# Tuning the in-plane stress of Ni6Si2B (P-62m) through the biaxial strain in the (0001) plane

The aim is to find the biaxial strain in the (0001) plane at which the in-plane stress of Ni6Si2B (P-62m) reaches 1.192 GPa, within 0.100 GPa. Calculations with SevenNet-0 in SevenNet are used to answer this. At settings other than -1, -0.5, +0.5 and +1 %, no runs could be done.

At -1 %, the first calculation gives -1.155 GPa. Up to this point the value was too low. It is known that more stretching needs more tensile stress, so the search moved to +0.5 % and obtained 0.605 GPa. The last two runs give a linear estimate of about +1.00 %. The nearest setting to this is +1 %, where the result is 1.219 GPa. With 1.219 GPa at +1 %, the target is met after three runs.